Among 10 crystals of space group Pmmm that contain nitrogen, one with a density of 13.431 g/cm³, within 0.200 g/cm³, was sought. Each candidate was calculated in turn with SevenNet-l3i5 in SevenNet 0.13.0.

Known values of mean atomic mass for the candidates are listed below.

```
candidate   mean atomic mass (u)
Sc3InN4                       38
Nb2CN                         53
Hf3Ti5N8                      55
Y4AlInN6                      48
Hf2Pb2N3F3                    87
Sn2Pb2N3F3                    75
Ti2Pb2N3F3                    61
Hf4CN3                        96
Zr2Pb2N3F3                    70
ZrHfTi2N4                     53
```

The choice of the next candidate was guided by earlier results for crystals of space group Pmmm that contain nitrogen: in these, a higher mean atomic mass was mostly found together with a higher density.

The search started from ZrHfTi2N4, which gave 7.990 g/cm³.

The value fell short of the target, so the search moved to a higher mean atomic mass, taking Hf4CN3 (96 u). It gave 13.404 g/cm³.

The search ended here, since this crystal was the one being looked for.